Selecting one of the films that contain sodium by its ionisation energy

The aim is to find, among 9 films that contain sodium, one with an ionisation energy of 6.48 eV ± 0.20 eV. Candidates are calculated one by one with LDA in CP2K. Earlier calculations provide the mean nearest-neighbour distance for all candidates. They are listed here.

```
candidate      crystal structure                    film  mean nearest-neighbour distance (Å)
NaBiS2(11-20)               R-3m                   4.0 Å                               2.5544
NaAsBrF5(001)                  –  8 Å, Br at the surface                               1.8886
NaNO2(010)                  Imm2                  10.8 Å                               1.5254
NaAsF6(001)                    –   8 Å, F at the surface                               1.7967
NaMgSb(001)               P4/nmm                   7.6 Å                               3.0424
NaAsClF5(001)                  –  8 Å, Cl at the surface                               1.8657
Na2Se(110)          antifluorite                   4.8 Å                               2.7876
Na3Bi(10-10)            P6_3/mmc                   4.7 Å                               2.8533
NaSbO2(001)                 C2/c                   8.7 Å                               2.0535
```

The choice is guided by earlier results for films that contain sodium. In these, the ionisation energy is mostly lower where the mean nearest-neighbour distance is larger. The first candidate is NaBiS2(11-20). Its ionisation energy comes out at 4.93 eV. To bring the value up, a crystal with a smaller mean nearest-neighbour distance is chosen. This is NaSbO2(001) (2.0535 Å), which gives 4.80 eV. NaSbO2(001) did not follow the expected trend. Its result moved away from the target, so the mean nearest-neighbour distance does not explain everything. The search continues. To bring the value up, a crystal with a smaller mean nearest-neighbour distance is chosen. This is NaNO2(010) (1.5254 Å), which gives 6.44 eV. That is within the tolerance, so this crystal is the one sought. The search took three runs.